Using PBEsol in the unnamed code, we look for the strain along [110] under uniaxial stress at which the volume per atom of Zn6SeS5 (P-4m2) equals 19.851 Å³ to within 0.010 Å³. We can run the calculation at 0, +1.5, +3 and +4.5 %, and at no other setting.

At 0 %, the first calculation gives 19.710 Å³. The result so far is too low, and stretching a crystal usually gives it more volume. On that basis the search continues with +3 %, which returns 19.858 Å³. Since this is within the tolerance, we stop here.